Goal: find the share of Se replaced by S that gives AlAgSe2 (I-42d) a lattice parameter c of 10.85 Å, to within 0.03 Å. Method: PBEsol in the unnamed plane-wave code. Runs are possible only at 0, 25, 50, 75 and 100 %.

First run: 50 %. Result: 10.73 Å. That is below the target. A single run cannot tell the direction, so we also try 75 %. It gives 10.58 Å. From the last two runs, a linear estimate gives about 30 %. The closest setting we can use is 25 %. This gives 10.86 Å. Close enough. The search stops after three runs.